The search concerns which of 16 films that contain phosphorus has an ionisation energy of 5.4 eV to within 0.1 eV. Candidates are evaluated one by one using PBE in VASP. Below, the candidates are given with the band gap known from earlier calculations.

| candidate | crystal structure | film | band gap (eV) |
|---|---|---|---|
| BaCuP(11-20) | P6_3/mmc | 4.2 Å | 0.9 |
| Li3P(11-20) | P6_3/mmc | 8.5 Å | 0.9 |
| Al4GaAs4P(11-20) | R3m | 8.0 Å | 1.2 |
| GaP(11-20) | R-3m | 7.8 Å | 1.0 |
| AlGa2As2P(100) | Imm2 | 8.0 Å | 1.2 |
| Li5Zn7In2P7(110) | – | 14 Å, In at the surface | 0.8 |
| Hg2PBr(11-20) | R3m | 6.5 Å | 1.8 |
| GaIn2AsP2(010) | Imm2 | 4.2 Å | 1.2 |
| Ga6As5P(010) | Cm | 18.2 Å | 0.8 |
| ZnP2O6(001) | C2/c | 4.7 Å | 2.7 |
| Ga4InAs2P3(11-20) | R3m | 6.0 Å | 0.5 |
| Ga2AsP(100) | Pmn2_1 | 4.0 Å | 1.9 |
| Al2SbP(11-20) | R3m | 12.4 Å | 0.6 |
| NaSrP(10-10) | P-62m | 13.3 Å | 0.6 |
| GaInP2(11-20) | P3m1 | 8.1 Å | 1.7 |
| Li2ZnCdP2(11-20) | R3m | 4.2 Å | 1.4 |

Earlier results for films that contain phosphorus show that a larger band gap mostly goes with a higher ionisation energy, and this trend is used to guide the choice of candidates.

Calculation of the first candidate, GaP(11-20), gives 5.1 eV. Since this result is too low, a crystal with a larger band gap is selected next: Al4GaAs4P(11-20), with 1.2 eV, which gives 5.3 eV. With this value, the target of 5.4 eV is reached, and this crystal was taken as the answer after two runs.